### Screening crystals that contain magnesium for a target effective electron mass

The task is to find, among 12 crystals that contain magnesium, a crystal with an effective electron mass of 0.126 mₑ to within 0.020 mₑ. Each candidate is calculated in turn with PBEsol in VASP 6.6.1.

The band gap of each candidate is known from earlier calculations and is listed in the following table.

```json
[
  {"candidate": "MgZnAl4S8 (F-43m)", "band gap (eV)": 2.41},
  {"candidate": "MgIn4CdO8 (F-43m)", "band gap (eV)": 1.38},
  {"candidate": "Mg3ZnCdTe5 (Pm)", "band gap (eV)": 1.41},
  {"candidate": "Ca3MgOF6 (Pmn2_1)", "band gap (eV)": 4.77},
  {"candidate": "Mg3SeS2 (P-6m2)", "band gap (eV)": 1.94},
  {"candidate": "Mg5Zn2S7 (Immm)", "band gap (eV)": 0.85},
  {"candidate": "CsMg4AsN2 (P4/mmm)", "band gap (eV)": 0.35},
  {"candidate": "Mg3PbS4 (R3m)", "band gap (eV)": 1.48},
  {"candidate": "La2MgSnO6 (P4/mmm)", "band gap (eV)": 2.99},
  {"candidate": "Mg2Zn3CdO6 (Pmmm)", "band gap (eV)": 0.86},
  {"candidate": "Y2MgO4 (I4/mmm)", "band gap (eV)": 3.05},
  {"candidate": "MgZnCdO3 (C2/m)", "band gap (eV)": 0.91}
]
```

Among crystals that contain magnesium, a larger band gap has mostly gone with a larger effective electron mass in earlier results, which helped direct the search.

We begin with Y2MgO4, which gives 0.510 mₑ. The value exceeds the target, so the next candidate has a smaller band gap. This is Mg2Zn3CdO6, with 0.86 eV, and it gives 0.203 mₑ. With the result too high, the search moves to CsMg4AsN2, whose band gap of 0.35 eV is smaller, and obtains 0.113 mₑ. Since this result lies within the tolerance, the crystal is the one sought, and no further candidates were needed.